This section follows a search through 12 crystals that contain nitrogen for a density of 7.3 g/cm³, with a tolerance of 0.3 g/cm³, where each candidate was calculated in turn with AM05 in VASP.

The mean atomic mass, already known for each candidate, is listed in the following table.

```
candidate  structure  mean atomic mass (u)
MgWN2       P6_3/mmc                 59.04
YAl4BN6         P3m1                 24.31
TaRuCN           R3m                 77.01
Be2SiSnN4        I-4                 27.61
Nb4WC2N3       P-6m2                 62.15
GaB2PN2        I-4m2                 25.06
Sn3N4           P31c                 58.88
Nb2VCN2         Amm2                 46.13
ScAl2InN4       P2/m                 33.72
ZrN        rock salt                 52.62
ScAlN2          P3m1                 24.99
ScN        rock salt                 29.48
```

Since earlier results for crystals that contain nitrogen mostly pair a higher mean atomic mass with a higher density, candidates were chosen with this in mind.

The first calculation, for Nb4WC2N3, gives a density of 9.7 g/cm³.

Being too high, the result leads to Nb2VCN2, a candidate with a lower mean atomic mass of 46.13 u. Its calculation gives 7.5 g/cm³.

The value is close enough to 7.3 g/cm³ to identify this crystal as the one sought, after two runs.